# The volume per atom of Zr4Pt7Ge6 (Im-3m) as a function of pressure

This section locates, by r2SCAN calculations in VASP 6.6.1, the pressure for which the volume per atom of Zr4Pt7Ge6 (Im-3m) equals 16.55 Å³ within 0.04 Å³. Calculations are available only at 0, 2.5, 5 and 10 GPa.

Starting at 0 GPa, we obtain 16.92 Å³. It is known that pressure lowers the volume per atom. As the result was too high, the search moved to 2.5 GPa and obtained 16.69 Å³. Drawing a straight line through the last two results gives about 4.0 GPa for the target. At 5 GPa, the nearest setting available, the result is 16.48 Å³. Neither 2.5 GPa nor 5 GPa reaches 16.55 Å³ within the tolerance, although the two neighbouring settings bracket it. A linear fit through both results gives about 4.2 GPa. The best available setting is 5 GPa, with 16.48 Å³.